# Adjusting biaxial strain in the (10-10) plane to reach a target band gap in SiGe (P-6m2)

Using r2SCAN in GPAW 26.7.0, runs on SiGe (P-6m2) are made at several values of biaxial strain in the (10-10) plane until the band gap comes to 0.18 eV, within 0.03 eV. It should be recorded that runs were possible at -3.6, -2.4, -1.2 and 0 % and at no other settings.

At 0 %, the result was 0.56 eV.

Because the first run was made at the extreme setting and its result was too high, the search can proceed in one direction only. The run at -1.2 % followed and gave 0.42 eV.

A linear estimate from the last two results places the target near -3.3 %. The run at -3.6 %, the closest setting available, gave 0.00 eV.

A straight line through the last two runs reaches the target at about -2.6 %. The nearest available setting, -2.4 %, gave 0.18 eV.

The result agrees with the target of 0.18 eV within the tolerance, so no further runs are needed. The search took four runs.